This section determines, by r2SCAN calculations in GPAW, the pressure that brings the lattice parameter a of GeS (rock salt) to 5.36 Å with a tolerance of 0.01 Å. The set of permitted settings is limited to 0, 2.5, 5 and 7.5 GPa, and any run must use one of these.

The search begins at 0 GPa, where the value is 5.38 Å. It is known that pressure usually shortens the lattice parameters. With the present value too high, the search therefore moves to 2.5 GPa, which returns 5.32 Å. Between the adjacent settings 0 GPa and 2.5 GPa the result crosses 5.36 Å, but neither result is within tolerance, so no available setting qualifies. The closest is 0 GPa (5.38 Å). Interpolating linearly between them gives an estimate of about 0.8 GPa.